A search among films with (11-20) faces for a target surface energy

Among 9 films with (11-20) faces, one with a surface energy of 0.718 J/m² within 0.080 J/m² is sought. Candidates are calculated one after the other with PBEsol using GPAW 26.7.0.

The following table lists the mean nearest-neighbour distance of the candidates, taken from earlier calculations.

```
candidate        crystal structure   film  mean nearest-neighbour distance (Å)
HfTaSi2(11-20)                R-3m  5.5 Å                                 2.52
TaN(11-20)                 WC type  7.3 Å                                 2.13
AlAgAu(11-20)                  R3m  7.4 Å                                 2.59
Ga2Te3(11-20)                 R-3m  4.1 Å                                 2.62
MnZnO2(11-20)                P-6m2  3.6 Å                                 1.96
ZnAlSbTe(11-20)                R3m  8.7 Å                                 2.61
TlSbPBr(11-20)                 R3m  7.9 Å                                 2.72
NbInSi2(11-20)                 R3m  6.9 Å                                 2.55
In2AsP(11-20)                 P3m1  6.3 Å                                 2.55
```

The choice of candidates draws on earlier results for films with (11-20) faces, which indicate that a larger mean nearest-neighbour distance mostly goes together with a lower surface energy.

As the first candidate, NbInSi2(11-20) is calculated, yielding a surface energy of 1.130 J/m². The result is above the target, which points to a crystal with a larger mean nearest-neighbour distance. For Ga2Te3(11-20), with a mean nearest-neighbour distance of 2.62 Å, the value obtained is 0.143 J/m². A linear estimate from the last two results puts the target near a mean nearest-neighbour distance of 2.58 Å. The closest remaining candidate is AlAgAu(11-20) (2.59 Å), which yields 1.115 J/m². To lower the result, a candidate with a larger mean nearest-neighbour distance is selected, namely ZnAlSbTe(11-20) (2.61 Å). It yields 0.475 J/m². After four runs, the search ends without a match. The results so far, read together with the rule that guided the search, place the wanted crystal at a mean nearest-neighbour distance between 2.59 Å and 2.61 Å. However, none of the remaining candidates falls within this interval. The closest result was that of ZnAlSbTe(11-20), at 0.475 J/m², against a target of 0.718 J/m².